**Searching crystals of four elements for a wanted maximum zone-centre phonon frequency without LO shift**

Among 16 crystals of four elements, we want one whose maximum zone-centre phonon frequency without LO shift is 174.4 cm⁻¹, within 20.0 cm⁻¹. The maximum zone-centre phonon frequency without LO shift comes from MACE-MPA-0 calculations in MACE 0.3.16, one crystal at a time. Here is the mean nearest-neighbour distance for each candidate, taken from earlier calculations.

| candidate | structure | mean nearest-neighbour distance (Å) |
|---|---|---|
| Sr2CaWO6 | Pmmn | 2.106 |
| ScNiPtSi2 | I4mm | 2.430 |
| SrNiAgAs2 | I-4m2 | 2.720 |
| YScFe2O6 | P-3m1 | 2.039 |
| ZrHf2NbS8 | P-4m2 | 2.532 |
| ThFe2SiC | Cmcm | 2.091 |
| Zn4Te2SeS | P3m1 | 2.513 |
| LaRu2BiO6 | R32 | 2.125 |
| LiZn3SbO6 | R-3c | 2.006 |
| ScZnTlC2 | P-4m2 | 2.296 |
| Ni6PdIrSi8 | Pm | 2.308 |
| Ba2MgTeO6 | Fm-3m | 2.176 |
| SrTaRu2Si2 | P4mm | 2.586 |
| LaTaGe2O8 | I-4m2 | 1.858 |
| CaCdSn6S8 | P-42m | 2.718 |
| GaIn4Sb4N | Cm | 2.520 |

We use a trend from earlier results. In crystals of four elements, a larger mean nearest-neighbour distance usually comes with a lower maximum zone-centre phonon frequency without LO shift.

The search begins with ZrHf2NbS8, which gives 320.7 cm⁻¹. Too high. We move to a larger mean nearest-neighbour distance and choose SrNiAgAs2, whose mean nearest-neighbour distance is 2.720 Å. The result is 184.2 cm⁻¹. This value is close enough to 174.4 cm⁻¹. We have found our crystal.